Finding a crystal with a wanted Fermi velocity among crystals with the zinc-blende structure that contain sulfur

In this example, the question is which of 8 crystals with the zinc-blende structure that contain sulfur has a Fermi velocity of 5.251 ×10⁵ m/s, within 0.200 ×10⁵ m/s. We calculate the Fermi velocity for one candidate at a time, using PBEsol in VASP.

The table below collects the mean nearest-neighbour distance for all candidates, known from earlier calculations.

\begin{tabular}{lr}
\hline
candidate & mean nearest-neighbour distance (Å) \\
\hline
AuS & 2.4091 \\
AgS & 2.4171 \\
GdS & 2.6625 \\
NaS & 2.7059 \\
LuS & 2.5504 \\
NiS & 2.1505 \\
ZrS & 2.4620 \\
CuS & 2.2209 \\
\hline
\end{tabular}

What do earlier results for crystals with the zinc-blende structure that contain sulfur tell us? Mostly, a larger mean nearest-neighbour distance goes together with a lower Fermi velocity, and we will let this guide the choice.

We begin with NaS. Its calculated Fermi velocity is 1.217 ×10⁵ m/s. This is too low, so a crystal with a smaller mean nearest-neighbour distance is taken next: CuS, with 2.2209 Å. It gives 5.093 ×10⁵ m/s. This crystal matches the target, which ends the search after two runs.